This search looks for the share of Al replaced by B at which the mean nearest-neighbour distance of Al5GaAs6 (Cm) comes to 2.36 Å, to within 0.02 Å. PBE calculations, run in GPAW. We can compute at 0, 20, 60, 80 and 100 %, and at no setting in between.

Run 1: 80 %, result 2.16 Å.

The value falls short of the target. A probe at 20 % returns 2.35 Å. This result is close enough to 2.36 Å, and the search ends.